The minimum direct gap of AlGaIn2Se3S (P3m1) as a function of strain along [1-100] under uniaxial stress

We ask at which strain along [1-100] under uniaxial stress the minimum direct gap of AlGaIn2Se3S (P3m1) reaches 1.377 eV, within 0.010 eV. HSE06@PBE calculations in GPAW 26.7.0 answer this. The structures come from an earlier relaxation with PBE+D3(BJ). Calculations are available only at -1.6, -0.8, 0, +0.8 and +1.6 %.

A first run at 0 % yields 1.322 eV. The result is too low. To find the direction, we run at +0.8 % and obtain 1.257 eV. The last two runs suggest, by a straight line, about −0.68 %. The closest setting we can use is −0.8 %. It yields 1.384 eV. This is within the tolerance of the target, so the search stops.